This section describes a search for the biaxial strain in the (110) plane at which the calculated band gap of Sr3HfTi2O9 (P4/mmm) equals 3.262 eV within 0.008 eV. All runs used HSE06 as implemented in VASP. Prior to these calculations, the geometries were optimised with r2SCAN. Runs are available at -1.6, -0.8, 0, +0.8 and +1.6 % and at no other settings.

We began at -0.8 %, which yields 3.290 eV. This is too high, and since a single run does not indicate which direction to take, a second run was performed at -1.6 %. It gives 3.301 eV. The last two values, joined by a straight line, point to about +1.24 %. Since +1.6 % is the closest available setting, it was used next and gives 3.146 eV. As the target falls between the results for -0.8 % and +1.6 %, the next run was placed at +0.8 %. The value obtained is 3.209 eV. A linear estimate based on the last two points places the target near +0.13 %. We therefore ran at 0 %, the closest setting available, and obtained 3.265 eV. This lies within the tolerance, and the search ends here.